A crystal with an effective electron mass of 0.68 mₑ, within a tolerance of 0.02 mₑ, is sought among 14 crystals that contain scandium. Calculations are performed one crystal at a time, with r2SCAN+rVV10 in VASP 6.6.1.

Values of band gap from earlier calculations are given for all candidates in the following table.

```
candidate,structure,band gap (eV)
Sc2GeTe4,I-4m2,0.45
ScGeSbS4,R3m,0.57
ScGe2BiTe5,P3m1,0.70
MgSc2O4,I4/mmm,2.88
SrSc2B2O7,R32,4.77
ScGaO3,Pnma,5.17
ScInTe3,Cmc2_1,0.74
ScBiO3,R3c,3.49
LiScRhSb,F-43m,1.02
Sc5GaN6,P-62m,1.17
Y6ScInN8,P2/m,0.87
Sc2Ge2O5,P-3m1,1.09
Y3Sc2Ga3N8,Cm,1.81
BaSc2B2O7,R32,4.46
```

For crystals that contain scandium, earlier results indicate that the effective electron mass is mostly larger where the band gap is larger. The candidates are chosen on this basis.

Starting with Sc5GaN6, a value of 0.48 mₑ was obtained. Being below the target, the result points to a larger band gap. For MgSc2O4 (band gap 2.88 eV), the calculation gave 0.81 mₑ. Joining the last two results by a straight line, the target corresponds to a band gap of approximately 2.21 eV. The calculation for Y3Sc2Ga3N8, the nearest remaining candidate at 1.81 eV, gave 0.67 mₑ. A suitable crystal has been found in Y3Sc2Ga3N8, with 0.67 mₑ, after three runs in total.